The aim is the biaxial strain in the (001) plane at which the mean nearest-neighbour distance of KTaO3 (cubic perovskite) comes to 2.167 Å, within 0.001 Å. The runs use PET-MAD-S 1.6 in UPET. Calculations are available only at -0.75, 0, +0.75 and +1.5 %.

At -0.75 %, the first run yields 2.150 Å.

The value so far is too low. Since stretching a crystal usually moves its atoms apart, the next run uses +0.75 %, which gives 2.167 Å. The value falls within the tolerance, and no further runs are needed.